We seek the biaxial strain in the (001) plane at which the minimum direct gap of AuBr (P4_2/ncm) reaches 1.26 eV within 0.01 eV, using calculations with LDA in GPAW 26.7.0. Structural relaxation was carried out beforehand with PBE+D3(BJ). The accessible settings are limited to -2.4, -1.2, 0, +1.2 and +2.4 %.

The first run, at 0 %, gives 1.36 eV.

This is too high, and one run does not show which way to go, so a second run is made at -2.4 %. It gives 1.24 eV.

Between -2.4 % and 0 % the result must pass the target, so we run at -1.2 % in between, obtaining 1.30 eV.

No setting meets the tolerance. The target 1.26 eV lies between the results for the neighbouring settings -2.4 % and -1.2 %, and neither is close enough. The closest is -2.4 %, with 1.24 eV. Linear interpolation reaches the target at about -2.0 %.